Matching a set Debye temperature for GaAlAs2 (P-4m2) by varying the share of As replaced by P

At which share of As replaced by P does the Debye temperature of GaAlAs2 (P-4m2) come to 301.4 K, within 4.0 K? Calculations with GFN1-xTB, run in tblite, are used to find out. Results can only be obtained for 0, 25, 50 and 75 %.

Starting at 50 %, the result is 353.2 K. The value is above the target. One run alone does not indicate the direction, so a second is made at 25 %, giving 324.1 K.

A linear estimate from the last two runs puts the target at roughly 5 %. The closest setting available is 0 %, and it gives 298.6 K. This meets the target within the tolerance, so the search is complete after three runs.